## Finding the share of Ga replaced by In that gives GaSbTeSe2 (single layer) the wanted band gap

At which share of Ga replaced by In does the band gap of GaSbTeSe2 (single layer) reach 0.911 eV, within 0.030 eV? Calculations with HSE06 in VASP are used to find out. The geometries come from an earlier relaxation with PBEsol. Only the settings 0, 33.3, 66.7 and 100 % can be computed.

A first calculation at 0 % yields 0.472 eV. A value too low at the extreme setting leaves settings on one side only. Of these, 33.3 % comes next. Its result is 0.681 eV. A linear estimate from the last two results puts the target near 70 %. The closest setting available, 66.7 %, gives 0.894 eV. This meets the tolerance. The search is complete.